Finding a crystal with a chosen elastic constant C11 among crystals that contain gallium

Our search covers 10 crystals that contain gallium. The target is an elastic constant C11 of 134.92 GPa with a tolerance of 10.00 GPa. Each step is one calculation with PBEsol in VASP 6.6.1. Before we begin, it helps to see what is known. Earlier calculations give the following formation energies for the candidates.

| candidate | structure | formation energy (eV/atom) |
|---|---|---|
| ZnGa4CdO8 | F-43m | -1.80 |
| ScAl2GaO6 | P-3m1 | -2.93 |
| ScAl2GaN4 | P-42m | -1.26 |
| TaGaNi2 | Heusler | -0.39 |
| Al2GaAsP2 | P3m1 | -0.46 |
| ScGaInN3 | P3m1 | -0.67 |
| Ga4InSb4P | I-4 | -0.14 |
| YGaIn2O6 | P-6m2 | -2.11 |
| LiGa | Fd-3m | -0.34 |
| AlGa4InP6 | R3 | -0.38 |

A trend from earlier results guides the choice. Among crystals that contain gallium, those whose formation energy is higher mostly have an elastic constant C11 that is lower. The first candidate is LiGa, which gives 69.49 GPa. The value is below the target. We therefore choose ScGaInN3, which has a lower formation energy of -0.67 eV/atom, and obtain 380.51 GPa. From the last two points, a straight line gives a formation energy of about -0.41 eV/atom for the target. We pick TaGaNi2, whose formation energy of -0.39 eV/atom is nearest, and obtain 233.80 GPa. The value is above the target. We therefore choose AlGa4InP6, which has a higher formation energy of -0.38 eV/atom, and obtain 148.40 GPa. In all, four runs were made, and none produced the crystal we were after. The rule that steered the search, read together with these results, places the wanted formation energy between -0.38 eV/atom and -0.34 eV/atom. No untried candidate has a value there. The closest was AlGa4InP6, at 148.40 GPa.